At which pressure does the volume per atom of MnSnO3 (R-3) reach 11.58 Å³, within 0.03 Å³? PBEsol calculations in VASP answer this. Only the settings 0, 2.5, 5 and 7.5 GPa can be computed.

The search starts at 0 GPa, which gives 11.94 Å³.
The current value is too high, and pressure lowers the volume per atom. This points to 5 GPa as the next setting. It gives 11.58 Å³.
This matches the target within the tolerance. The search ends here, after two runs.